The search covers 11 crystals that contain magnesium. Minimum direct gap is calculated successively with PBE in Quantum ESPRESSO 7.5 until a value within 0.07 eV of 0.86 eV is found. The following table lists the known mean atomic mass of each candidate.

```
candidate,structure,mean atomic mass (u)
Mg4SiSnO8,F-43m,27
MgZn5O6,R3,37
Mg2HfTiO6,Fm-3m,37
Mg2Zn2TeSeS2,P1,56
Mg5Se3S2,I-4m2,42
MgZnO2,C2/m,30
Mg3Cd4Se5S2,R3m,70
MgSO,R3,24
MgHfO3,I4/mcm,50
MgCdTe2,Pmn2_1,98
Mg2Zn3Te4Se,R3m,83
```

Trend used for selection, valid for crystals that contain magnesium: a higher mean atomic mass usually goes with a smaller minimum direct gap, according to earlier results.

1. First calculated: MgZnO2, with a minimum direct gap of 2.24 eV.
2. Too high. Next candidate with a higher mean atomic mass: Mg2Zn3Te4Se (83 u), result 0.62 eV.
3. Linear estimate from the last two results: mean atomic mass ≈ 75 u. Nearest remaining candidate: Mg3Cd4Se5S2 (70 u), result 0.87 eV.

This crystal is the one that was looked for.